Which of the films with (11-20) faces has the wanted ionisation energy

Goal: find, among 11 films with (11-20) faces, a crystal whose ionisation energy is 6.249 eV within 0.050 eV. Calculations use r2SCAN+D4 in the unnamed code, one candidate at a time. Relaxation of the structures was done separately, with r2SCAN, ahead of these runs.

Earlier calculations already give the band gap of every candidate, listed below.

| candidate | crystal structure | film | band gap (eV) |
|---|---|---|---|
| HgZnTe2(11-20) | R3m | 8.9 Å | 1.42 |
| Cd3SeS2(11-20) | P-3m1 | 7.7 Å | 0.61 |
| MgZnSe2(11-20) | P3m1 | 8.3 Å | 2.98 |
| CaSb2O6(11-20) | P-31m | 5.3 Å | 2.87 |
| Zn2BeSe2S(11-20) | P3m1 | 9.5 Å | 2.81 |
| ZnSe(11-20) | wurtzite | 6.1 Å | 2.81 |
| MgS2(11-20) | R-3m | 15.9 Å | 1.40 |
| ZnHgTeSe(11-20) | P3m1 | 8.5 Å | 1.52 |
| Be4CdSe2S3(11-20) | R3m | 7.2 Å | 3.15 |
| GaInAs2(11-20) | R3m | 12.5 Å | 1.07 |
| GaInBiAs(11-20) | R3m | 8.8 Å | 0.82 |

For films with (11-20) faces, past results show a larger band gap usually together with a higher ionisation energy. Candidates are picked accordingly.

The search starts with HgZnTe2(11-20), whose ionisation energy comes out at 5.327 eV. With the value too low, Zn2BeSe2S(11-20) comes next for its larger band gap of 2.81 eV, and it gives 6.032 eV. Too low. Next is Be4CdSe2S3(11-20), which has a larger band gap (3.15 eV), giving 6.277 eV. That matches the target within tolerance, and the search ends with this crystal.